At what biaxial strain in the (0001) plane does the minimum direct gap of Sn4TeS7 (R3m) reach 0.870 eV, to within 0.007 eV? This question is addressed here by calculations with HSE06 in VASP. These calculations start from structures that had already been relaxed with PBEsol. The set of settings at which calculations were possible is limited to -1, 0, +1 and +2 %.

Calculated at 0 %, the value is 0.945 eV. The result exceeds the target, but one run alone does not show which way to move. A second run at +2 % gives 1.001 eV. The last step moved the value away from the target, so the next calculation is made on the other side, at −1 %. It gives 0.868 eV. Since this agrees with the target of 0.870 eV to within the tolerance, the search concludes after three runs.